**Screening crystals of space group P2 that contain oxygen by effective electron mass**

Among 8 crystals of space group P2 that contain oxygen, one with an effective electron mass of 0.59 mₑ within 0.04 mₑ is the goal. We compute the effective electron mass candidate by candidate with PBE in VASP 6.6.1. We take the geometries from an earlier relaxation with PBEsol. Previous calculations fix the band gap of every candidate. The table below gathers these results.

```
candidate  band gap (eV)
ZnCdMo2O8          2.277
HfSiSnO6           3.516
SiCO4              6.543
MgTa2SiO8          3.390
ZrSiGeO6           4.598
MgHfTa2O8          4.014
SiGeO4             4.128
HfSiO4             4.739
```

The choice follows a trend from earlier results for crystals of space group P2 that contain oxygen: those with a larger band gap mostly have a smaller effective electron mass.

First in line is ZrSiGeO6, with a calculated effective electron mass of 0.75 mₑ.

To bring the result down, the next candidate is HfSiO4, whose band gap of 4.739 eV is larger. It gives 0.59 mₑ.

This crystal is the one the search looks for, so the search ends.